This search looks for a crystal among 10 single layers whose electron affinity comes to 4.318 eV, to within 0.080 eV. Each is calculated in turn with WC in GPAW. Structures were relaxed beforehand with r2SCAN. For each candidate, band gap is already known from earlier calculations:

\begin{tabular}{lr}
\hline
candidate & band gap (eV) \\
\hline
ZrSn2S6 & 0.93 \\
PbBr2 & 2.62 \\
HfSn3Se2S6 & 0.45 \\
Sn2SeS3 & 1.04 \\
ZrHfO4 & 4.29 \\
Cd2PbBr6 & 3.22 \\
ZrSn2Se5S & 0.38 \\
Bi2Te3 & 0.98 \\
AlTe & 1.87 \\
Sc2Ge2S5 & 0.95 \\
\hline
\end{tabular}

Earlier results for single layers show that a larger band gap mostly comes with a smaller electron affinity. This guides the choice of candidate.

The first crystal calculated is HfSn3Se2S6, with an electron affinity of 5.842 eV.

Result too high. Next candidate PbBr2, band gap 2.62 eV, larger than before. Result 4.337 eV.

This crystal meets the target within tolerance. The search stops here.